### Finding a crystal with a given isotopically pure lattice thermal conductivity at 300 K among crystals that contain sulfur

Which of 14 crystals that contain sulfur has an isotopically pure lattice thermal conductivity at 300 K of 7.4 W/(m K), within 0.7 W/(m K)? We calculated the isotopically pure lattice thermal conductivity at 300 K with PET-OMAD-S in UPET, one candidate at a time. Earlier calculations give the transverse speed of sound of every candidate. These values are listed below.

```
candidate,transverse speed of sound (km/s)
In2CuAsS2 (I-4m2),2.110
KBiS2 (R-3m),2.236
CsInS2 (R-3m),2.053
CdZnS2 (P3m1),2.251
RbLuS2 (R-3m),2.075
ZnCd2S3 (Imm2),2.149
MgS (rock salt),4.482
Cd5Se4S (R3m),1.640
Mg2CdS3 (I-4m2),2.367
Cd2TeS (R3m),1.556
CaS (rock salt),3.870
Cd3HgS4 (P-4m2),1.704
Mg2CdSeS2 (Cmc2_1),2.136
InTlS2 (R-3m),1.894
```

We guided the choice by a trend seen in earlier results for crystals that contain sulfur. Those with a higher transverse speed of sound mostly show a higher isotopically pure lattice thermal conductivity at 300 K.

1. We began with MgS, which gives 18.2 W/(m K).
2. To lower the result, we chose CaS, whose transverse speed of sound is lower (3.870 km/s). This gives 25.9 W/(m K).
3. With CaS, the value moved away from the target. The transverse speed of sound is therefore not all that matters, and we continued the search. To lower the result, we chose Cd3HgS4, whose transverse speed of sound is lower (1.704 km/s). This gives 2.8 W/(m K).
4. The linear estimate for the transverse speed of sound is 2.135 km/s. Among those left, Mg2CdSeS2 is closest, at 2.136 km/s. Its value is 5.2 W/(m K).
5. A linear estimate places the target near a transverse speed of sound of 2.532 km/s. The closest remaining candidate is Mg2CdS3, with 2.367 km/s, which gives 8.8 W/(m K).
6. A straight line through the last two results points to a transverse speed of sound near 2.277 km/s. The nearest candidate left is CdZnS2 (2.251 km/s), and it gives 7.2 W/(m K).

The result is within the tolerance, so the search ends with this crystal after six runs.